Among 11 crystals of space group R3m, one with a maximum lasting d-shell moment of 1.354 μB, within 0.070 μB, is sought. Calculations use PBEsol+DMFT in w2dynamics, for one candidate at a time. The crystal structures had been relaxed with r2SCAN before these calculations. The calculations assume a paramagnet at 600 K.

The following table lists the maximum instantaneous d-shell moment of the candidates. All values come from earlier calculations.

```
candidate  max. instantaneous moment of a d shell (μB)
Zr2Ti2CN3                                         1.44
ZrTiCN                                            1.47
MoSiC2                                            1.75
BiFeO3                                            4.71
VSiC2                                             1.70
GaMo2C                                            1.75
Co3Ni3Pd                                          1.79
CoNi3Cu4                                          1.65
Co3Ni3Ru                                          1.69
CoNi3Ag4                                          1.91
TaMoCN                                            1.73
```

The choice follows a trend seen in earlier results for crystals of space group R3m. Those with a larger maximum instantaneous d-shell moment mostly have a larger maximum lasting d-shell moment.

We start with CoNi3Ag4. The calculated maximum lasting d-shell moment is 1.727 μB. This lies above the target. We therefore try CoNi3Cu4, whose maximum instantaneous d-shell moment is smaller, at 1.65 μB. Its result is 1.015 μB. This lies below the target. We therefore try Co3Ni3Pd, whose maximum instantaneous d-shell moment is larger, at 1.79 μB. Its result is 1.309 μB. This is the crystal that was sought.